At which biaxial strain in its plane does the ionisation energy of MoSe2 (single layer) come to 5.30 eV? The tolerance is 0.01 eV. Runs are done with PBE in Quantum ESPRESSO. The available settings are -1, -0.5, 0, +0.5 and +1 %. No others can be run.

The first run is at +1 %. It gives 5.37 eV. Run one was at an extreme setting. The value was above the target. Only one direction is left to search. +0.5 % was tried next. Result: 5.35 eV. The value moved toward the target but did not reach it. 0 %, further on, gives 5.32 eV. A straight line through the last two runs reaches the target at about −0.33 %. The nearest available setting is −0.5 %. It gives 5.30 eV. This is within the tolerance. The search ends here.